Out of 11 crystals that contain nitrogen, we want the one with a density of 7.50 g/cm³, within 0.30 g/cm³. Candidates are calculated in turn with LDA, using VASP 6.6.1.

We already have the mean atomic mass of each candidate, shown below.

| candidate | structure | mean atomic mass (u) |
|---|---|---|
| ZrHf3N4 | Imm2 | 85.3 |
| P3N5 | Imm2 | 20.4 |
| ZrTiN2 | P3m1 | 41.8 |
| Al2Ga2PN3 | I-42m | 33.3 |
| Al2GaAsN2 | Imm2 | 37.8 |
| Sn3N4 | Fd-3m | 58.9 |
| Si4GeCN8 | R3m | 22.1 |
| B6PN5 | P-62m | 13.8 |
| WMo3N2 | Imm2 | 83.3 |
| Nb2AlN | P6_3/mmc | 56.7 |
| KTlH4N2 | Pm | 34.4 |

The choice follows a trend seen for crystals that contain nitrogen. Earlier results show that a higher mean atomic mass mostly comes with a higher density.

The first calculation, for Al2GaAsN2, gives a density of 4.67 g/cm³. The result falls short, so we pick Nb2AlN, whose mean atomic mass is higher at 56.7 u. We get 6.88 g/cm³. A straight line through the last two results puts the target at a mean atomic mass of about 62.0 u. The nearest remaining candidate is Sn3N4, at 58.9 u, and it gives 7.55 g/cm³. This is the crystal we were after, found after three runs.